## Finding the biaxial strain in the (001) plane that gives SiGe5N8 (Pm) a target minimum direct gap

We search for the biaxial strain in the (001) plane that sets the minimum direct gap of SiGe5N8 (Pm) to 3.945 eV within 0.009 eV. Each run uses HSE06@PBE in GPAW 26.7.0. Before computing these properties, we relaxed each structure with LDA. Calculations are available only at 0, +0.5, +1 and +1.5 %.

We begin with 0 %, which gives 4.122 eV. Starting from the end of the range gives a value that exceeds the target. All remaining settings lie on one side. The next choice is +1 %, giving 4.011 eV. The last two runs define a straight line. This line meets the target at about +1.59 %. We use +1.5 %, the nearest available setting, and obtain 3.947 eV. This agrees with the target within the tolerance, and the search ends.